Here is the search for a density of states near the Fermi level of 0.45 states/eV per atom, within 0.03 states/eV per atom, among 11 films with (100) faces. The density of states near the Fermi level was calculated for one candidate at a time, with PBEsol in Quantum ESPRESSO. Earlier calculations already give us the mean nearest-neighbour distance for every candidate, listed here:

<table>
<tr><th>candidate</th><th>crystal structure</th><th>film</th><th>mean nearest-neighbour distance (Å)</th></tr>
<tr><td>TiVO4(100)</td><td>Cmmm</td><td>9.7 Å</td><td>1.8516</td></tr>
<tr><td>HfNbO4(100)</td><td>I-4m2</td><td>4.0 Å</td><td>1.9365</td></tr>
<tr><td>RhIr3(100)</td><td>I4/mmm</td><td>3.8 Å</td><td>2.5723</td></tr>
<tr><td>CoP(100)</td><td>Pnma</td><td>10.0 Å</td><td>2.1734</td></tr>
<tr><td>Al6CuRu2(100)</td><td>C2/m</td><td>8.4 Å</td><td>2.5539</td></tr>
<tr><td>ZrTa2(100)</td><td>I4/mmm</td><td>5.0 Å</td><td>2.7560</td></tr>
<tr><td>HfSi(100)</td><td>Pnma</td><td>6.8 Å</td><td>2.5218</td></tr>
<tr><td>TiNbO4(100)</td><td>I-4m2</td><td>7.8 Å</td><td>1.8772</td></tr>
<tr><td>Ca2CuCl2O2(100)</td><td>I4/mmm</td><td>7.7 Å</td><td>2.2572</td></tr>
<tr><td>TiNiSi2(100)</td><td>Pmn2_1</td><td>7.6 Å</td><td>2.3769</td></tr>
<tr><td>Y3Au2(100)</td><td>–</td><td>8 Å, Au at the surface</td><td>2.9040</td></tr>
</table>

I chose candidates with one trend in mind: in earlier results for films with (100) faces, those with a larger mean nearest-neighbour distance tend to have a higher density of states near the Fermi level. The first candidate was Ca2CuCl2O2(100), with a density of states near the Fermi level of 0.31 states/eV per atom. Too low, so I moved to a crystal with a larger mean nearest-neighbour distance, namely TiNiSi2(100) (2.3769 Å), which gave 0.46 states/eV per atom. This crystal fits the target, so no further candidates needed checking.